## Search over strain along [0001] under uniaxial stress for a target uniaxial stress in SrCaO2 (R-3m)

At which strain along [0001] under uniaxial stress does the uniaxial stress of SrCaO2 (R-3m) come to −2.069 GPa, within 0.400 GPa? Calculations with MACE-MPA-0 in MACE give the answer. Keep in mind that runs exist for -2.4, -1.2, +1.2 and +2.4 % only.

We start at −2.4 %, which gives −3.765 GPa. At this point the result is too low. It is known that more stretching needs more tensile stress. The search therefore continues with −1.2 %, and the value becomes −1.900 GPa.

Since this is within the tolerance, the search is complete. For an exact value of −2.069 GPa, interpolation between the runs gives about −1.31 %.